For MoTe2 (P6_3/mmc), we search for the number of layers that gives an electron affinity of 3.503 eV within 0.010 eV, calculating each setting with HSE06@PBE in GPAW 26.7.0. Each crystal structure was first relaxed with r2SCAN+rVV10, and the calculations started from these geometries. Keep in mind that calculations are available only at 1, 2, 3 and 4 layers, so the answer has to be one of these settings.

At 3 layers, the first calculation yields 3.592 eV. This is too high, and one run does not tell us which way to go. A second run at 4 layers gives 3.628 eV.

The last step went the wrong way, so we try 2 layers, on the other side. This gives 3.507 eV. That is within the tolerance, which ends the search after three runs.